Data for point defects in crystals that contain aluminium: locating a given maximum gap near the Fermi level

Calculations with r2SCAN+D4 in the unnamed code are used to find, among 11 point defects in crystals that contain aluminium, one whose maximum gap near the Fermi level is 1.4 eV within 0.1 eV. Candidates are taken one at a time. Earlier calculations provide the change in volume per atom of every candidate, as listed in the following table.

<table>
<tr><th>candidate</th><th>crystal structure</th><th>defect</th><th>change in volume (%)</th></tr>
<tr><td>ZnAl2O4</td><td>spinel</td><td>P-doped, cell of 28 atoms</td><td>5.60</td></tr>
<tr><td>LaAlO3</td><td>R-3c</td><td>Hg-doped, cell of 70 atoms</td><td>2.98</td></tr>
<tr><td>Zn3AlInO6</td><td>R3m</td><td>Ga-doped, cell of 44 atoms</td><td>0.58</td></tr>
<tr><td>AlGaCu2S4</td><td>I-42m</td><td>As-doped, cell of 32 atoms</td><td>1.07</td></tr>
<tr><td>AlGaBAs3</td><td>P3m1</td><td>Zn-doped, cell of 54 atoms</td><td>-0.33</td></tr>
<tr><td>AlAgO2</td><td>R-3m</td><td>Zn-doped, cell of 28 atoms</td><td>1.30</td></tr>
<tr><td>Al2CuAgTe4</td><td>I-4</td><td>S-doped, cell of 32 atoms</td><td>-2.31</td></tr>
<tr><td>Al2GaInN4</td><td>Cm</td><td>C-doped, cell of 32 atoms</td><td>0.98</td></tr>
<tr><td>AlGaIn2P4</td><td>Pm</td><td>12.5% Si</td><td>1.24</td></tr>
<tr><td>AlN</td><td>wurtzite</td><td>Cd-doped, cell of 72 atoms</td><td>1.33</td></tr>
<tr><td>Al4SbAs2P</td><td>P-42m</td><td>Si-doped, cell of 64 atoms</td><td>0.39</td></tr>
</table>

Earlier results for point defects in crystals that contain aluminium show that those with a larger change in volume per atom mostly have a larger maximum gap near the Fermi level. This trend, which holds for point defects in crystals that contain aluminium, guides the choice of candidates.

For Zn-doped AlAgO2, the first candidate, the maximum gap near the Fermi level comes out at 2.0 eV. Too high, so the search moves to a smaller change in volume per atom. Si-doped Al4SbAs2P, at 0.39 %, yields 0.9 eV. A straight line through the last two results puts the target at a change in volume per atom of about 0.80 %. Of the candidates left, C-doped Al2GaInN4 comes closest (0.98 %), and it gives 1.4 eV. This is the crystal sought, as its value is close enough to 1.4 eV.